# Which biaxial strain in the (0001) plane gives AlGaIn2N4 (P3m1) the desired volume per atom

For AlGaIn2N4 (P3m1), we search for the biaxial strain in the (0001) plane that gives a volume per atom of 13.689 Å³ within 0.030 Å³. The runs use MACE-MPA-0 in MACE. Calculations are available only at -1.6, -0.8, 0, +0.8 and +1.6 %.

At 0 %, the result is 13.529 Å³. Because stretching a crystal usually gives it more volume, a result that is too low points to +0.8 %. That setting gives 13.685 Å³. The result lies within the tolerance. The search ends after two runs.